Finding the pressure that gives LiNbO3 (R-3c) the desired mean nearest-neighbour distance

The search described below seeks the pressure at which LiNbO3 (R-3c) has a mean nearest-neighbour distance of 1.9036 Å, within 0.0050 Å, with every run done with PET-OMAD-S in UPET. Runs are available at 0, 4, 8, 12 and 16 GPa and at no other settings, which means the setting in question can only be one of these.

The first run, at 0 GPa, gives 1.9669 Å. It is known that pressure usually brings the atoms closer together. With the current value too high, this pointed the search toward 4 GPa, and the run there gave 1.9328 Å.

A straight line through the last two runs reaches the target at about 7.4 GPa, so the nearest available setting, 8 GPa, is taken next and gives 1.9043 Å. Since the value is within the tolerance, the search ends at this run, having used three runs in total.